Which of 12 crystals of space group R-3m has a volume per atom of 25.117 Å³, within 0.500 Å³? The volume per atom is calculated with PET-MAD-S 1.6 in UPET 0.3.1, one candidate at a time. The candidates and their known mean atomic masses are listed here.

```
candidate  mean atomic mass (u)
In2Se3                    93.31
Sn2SeS3                   68.76
GaInSb2                  107.02
V2O3                      29.98
MgAl4                     26.45
NaHF2                     15.50
InAuN2                    84.95
Li2BrCl                   32.31
CaC2                      21.37
YAlN2                     35.98
SrGaCu2                   71.11
Ag2BrCl                   82.77
```

For crystals of space group R-3m, earlier results indicate that the volume per atom is mostly larger where the mean atomic mass is higher. This serves as a guide.

For the first candidate, Sn2SeS3, the calculated volume per atom is 24.414 Å³. The value lies below the target. Next comes SrGaCu2, which has a higher mean atomic mass, namely 71.11 u, and gives 20.691 Å³. Contrary to the expected tendency, SrGaCu2 lies further from the target than before. The mean atomic mass alone does not decide the outcome, and the search goes on. To raise the value, a candidate with a higher mean atomic mass is taken: In2Se3, at 93.31 u. The result is 24.991 Å³. The calculation for In2Se3 gives 24.991 Å³, which meets the target.